**Films with (11-20) faces screened by ionisation energy**

Task: among 9 films with (11-20) faces, find one whose ionisation energy is 4.99 eV, within 0.07 eV. The ionisation energy comes from HSE06 calculations in VASP, done one at a time. Relaxation of the structures was done earlier, using PBEsol.

The band gap of each candidate is known from earlier calculations:

```
candidate         crystal structure   film  band gap (eV)
Ge4SnTe4S(11-20)                R3m  4.2 Å          1.117
Al2CS(11-20)                    R3m  3.4 Å          2.642
KScO2(11-20)                   R-3m  4.8 Å          3.265
CdHgTeS(11-20)                 P3m1  4.4 Å          2.672
Pb2TeSe(11-20)                 R-3m  8.9 Å          1.420
YInTeSe(11-20)                  R3m  8.4 Å          1.310
AlInP2(11-20)                  P3m1  6.0 Å          1.816
Sc3C2F(11-20)                 P-3m1  9.9 Å          1.269
Zn2TeSe(11-20)                 P3m1  6.2 Å          3.005
```

Earlier results for films with (11-20) faces show that those with a larger band gap mostly have a higher ionisation energy. This guides the choice of the next candidate. AlInP2(11-20) is calculated first. The result is 6.02 eV. The value lies above the target, so the next candidate needs a smaller band gap. Ge4SnTe4S(11-20), with 1.117 eV, gives 4.86 eV. By a linear estimate from the last two results, the target lies near a band gap of 1.195 eV. The closest candidate left is Sc3C2F(11-20) (1.269 eV). It gives 3.59 eV. This is against the rule of thumb: Sc3C2F(11-20) lies further from the target. Other factors besides the band gap matter. The search continues. Since the value is too low, Pb2TeSe(11-20) is chosen next for its larger band gap, 1.420 eV. It gives 5.02 eV. The result meets the target value 4.99 eV. This crystal is the one sought, found after four runs.